The question was at which biaxial strain in its plane the minimum direct gap of W2SeS3 (single layer) would reach 2.34 eV, within 0.02 eV, and we answered it with HSE06 calculations in VASP. The structures we used had already been relaxed with PBEsol, a different method from the one used here. Only the settings 0, +0.75, +1.5 and +3 % are admissible for the calculations.

Our first try was at 0 %, which came out at 2.46 eV. That first run, at the outermost setting, gave a value that was too high. Nothing lay past it, so we went the other way to +1.5 %, and the result was 2.23 eV. Going by a straight line through the two latest results, the target sat at roughly +0.78 %. The closest setting on offer was +0.75 %, which came out at 2.33 eV. That was within the tolerance, so we stopped there.